Using r2SCAN in GPAW 26.7.0, we calculate the transverse speed of sound of candidates from a set of 9 crystals of space group I4/mmm, one at a time, until one lies within 0.100 km/s of 1.004 km/s. Earlier calculations give the mean nearest-neighbour distance for each of the candidates, as listed below.

| candidate | mean nearest-neighbour distance (Å) |
|---|---|
| BaLi2Se2 | 2.755 |
| TiH2 | 1.908 |
| Al2Ru | 2.590 |
| NbSi2 | 2.683 |
| NbP2 | 2.670 |
| MoSi2 | 2.589 |
| C | 1.517 |
| Au | 2.881 |
| Al2Cu | 2.618 |

Within crystals of space group I4/mmm, earlier results link the two properties. Crystals with a larger mean nearest-neighbour distance mostly have a lower transverse speed of sound, and we pick the next candidate with this in mind.

Our first candidate, Al2Cu, gives a transverse speed of sound of 2.522 km/s. Too high. We pick Au, whose mean nearest-neighbour distance is larger at 2.881 Å, and obtain 1.049 km/s. Its value is close enough to 1.004 km/s, which makes it the crystal we wanted. The search took two runs.